Tuning the formation energy of Ga4SbAs2P (Pm) through the share of Ga replaced by In

Using MACE-MPA-0 in MACE, we seek the share of Ga replaced by In for which the formation energy of Ga4SbAs2P (Pm) comes to -0.292 eV/atom, allowing a tolerance of 0.005 eV/atom. Because the runs could be performed only at 0, 25, 50, 75 and 100 %, the search for the wanted value is restricted to these settings.

The search opens with a run at 50 %, which gives -0.224 eV/atom. The value is too high. Because one run cannot indicate the direction, a second one at 100 % is needed, and it gives -0.187 eV/atom. Reversing direction after the last step moved away from the target, a run at 25 % gives -0.225 eV/atom. The last step went the right way but not far enough, so the next run is at 0 %, further on. It gives -0.289 eV/atom. This lies within the tolerance, so the search ends here.